Suppose we need the mean nearest-neighbour distance of ZrHfGe2O8 (I-4) to be 1.877 Å, to within 0.001 Å. At which biaxial strain in the (001) plane does that happen? Calculations with PBE in GPAW can tell us. For this question, the allowed settings are -0.8, 0, +0.8 and +1.6 %. A run at any other setting is not possible.

The first calculation, at 0 %, gives 1.862 Å. So far the value is too low. Since stretching a crystal usually moves its atoms apart, the next setting should lie on the side this points to, so we try +1.6 %. It gives 1.877 Å. This result is close enough to the target of 1.877 Å, and the search stops here after two runs.